Calculations with PBEsol, run in VASP, are used to find the strain along [001] under uniaxial stress at which WS2 (P2_1/c) has a volume per atom of 16.632 Å³ to within 0.020 Å³. Calculations are restricted to -3, -2, -1 and 0 %, with no values in between.

The first run, at 0 %, gives 16.771 Å³. Current value: too high. As stretching a crystal usually gives it more volume, the search turns to -2 %, which returns 16.520 Å³. The straight line through the two most recent runs meets the target at about -1.1 %. At -1 %, the nearest setting, the result is 16.639 Å³. This is within the tolerance, so the search ends.